## The density of crystals that contain vanadium and a search for a target value

The task is to find, among 11 crystals that contain vanadium, a crystal whose density is 9.26 g/cm³ to within 0.30 g/cm³. I run HSE06 calculations in the unnamed code for one candidate after another. The mean atomic mass of each candidate is already known and is listed below.

| candidate | mean atomic mass (u) |
|---|---|
| VRu3 (Cu3Au type) | 89 |
| VSnO2 (R-3m) | 50 |
| Mg2VO3 (Immm) | 25 |
| LuVO4 (I4_1/a) | 48 |
| V2FeMo (Heusler) | 63 |
| V2GaC (P6_3/mmc) | 46 |
| VSiO2 (R-3m) | 28 |
| TiVSi2Ge2 (F222) | 50 |
| VPt2 (Immm) | 147 |
| NbVMo2 (F-43m) | 84 |
| TiVO4 (P2_12_12_1) | 27 |

Earlier results on crystals that contain vanadium link a higher mean atomic mass to a higher density in most cases, and I rely on that when picking candidates. My first calculation is for VSnO2, and it gives 6.17 g/cm³. The value falls short of the target, so I move to NbVMo2, whose mean atomic mass of 84 u is higher. The calculation gives 9.13 g/cm³. This is the crystal I was looking for, so the search ends here.